In this search, the setting that changes is the pressure, and the goal is a volume per atom of 13.9 Å³ for ZrHfPb2O6 (P4/mmm), within 0.1 Å³. All runs use PET-OMat-S in UPET. Only the following settings can be computed: 0, 4, 8 and 16 GPa.

We begin at 0 GPa, which gives 14.5 Å³. The value so far is too high. Since pressure lowers the volume per atom, the next setting to try is 4 GPa, on the side this points to. It gives 14.2 Å³. The last two points, joined by a straight line, suggest about 8.0 GPa. So the next run is at 8 GPa, the nearest setting, with a result of 13.9 Å³. With this, the target of 13.9 Å³ is met within the tolerance, and no further runs are needed.